At which strain along the line at right angles to a shortest lattice vector under uniaxial stress does the minimum direct gap of Ge2TeSe (single layer) reach 1.735 eV, within 0.006 eV? This is determined by calculations with PBE0@PBE in GPAW. Prior to these calculations, all structures were relaxed with r2SCAN+rVV10. No settings other than -2, -1, 0, +1 and +2 % were considered in the calculations.

A first run is made at +2 %. It gives 1.785 eV.

The extreme setting used first gave too high a value. Consequently, only the settings on one side were left to be tried, and the run with +1 % followed, yielding 1.739 eV.

The target 1.735 eV is thereby reached within the tolerance, and no further runs were made.